We want the lattice parameter c of Li2HfPbSe4 (Pmm2) to come to 8.37 Å, give or take 0.02 Å, and we look for the pressure that does this. Each run is a PBEsol calculation in VASP. Keep in mind that runs are possible only at 0, 1, 2 and 3 GPa.

The starting run at 0 GPa comes out at 8.71 Å. The current value is too high, and since pressure usually shortens the lattice parameters, we choose 2 GPa for the next run. It yields 8.37 Å. Since this lies within the tolerance, we stop here.